## Selecting from crystals that contain indium by mean nearest-neighbour distance

Which of 9 crystals that contain indium has a mean nearest-neighbour distance of 2.70 Å, within 0.03 Å? The search answers this by calculating one candidate at a time with rVV10 in the unnamed plane-wave code. The following table gives the mean atomic mass of each candidate, known beforehand.

```json
[
  {"candidate": "GaInAsN", "structure": "R3m", "mean atomic mass (u)": 68.37},
  {"candidate": "In2Ge2S5", "structure": "P-3m1", "mean atomic mass (u)": 59.47},
  {"candidate": "Ga2InN3", "structure": "Fmm2", "mean atomic mass (u)": 49.38},
  {"candidate": "InGeBi3Se7", "structure": "P3m1", "mean atomic mass (u)": 113.93},
  {"candidate": "In4Te3S3", "structure": "C2/m", "mean atomic mass (u)": 93.83},
  {"candidate": "InTe", "structure": "P-6m2", "mean atomic mass (u)": 121.21},
  {"candidate": "GaInGe2Se5", "structure": "P3m1", "mean atomic mass (u)": 80.52},
  {"candidate": "Ga2InAs3", "structure": "I-4m2", "mean atomic mass (u)": 79.84},
  {"candidate": "TiInP2", "structure": "P4/mmm", "mean atomic mass (u)": 56.16}
]
```

For crystals that contain indium, earlier results link mean atomic mass and mean nearest-neighbour distance. A higher value of one mostly comes with a higher value of the other. The choice of candidates follows this. Candidate 1 is In2Ge2S5, with a mean nearest-neighbour distance of 2.58 Å. The value is below the target. The next candidate should have a higher mean atomic mass. Ga2InAs3 has 79.84 u, and it gives 2.54 Å. Ga2InAs3 does not follow the rule of thumb. Its result lies further from the target. Clearly the mean atomic mass is not the whole story, and the search continues. To bring the value up, the next candidate has a higher mean atomic mass: In4Te3S3 (93.83 u). It returns 2.72 Å. The target of 2.70 Å is reached within the tolerance. This crystal is the answer, found after three runs.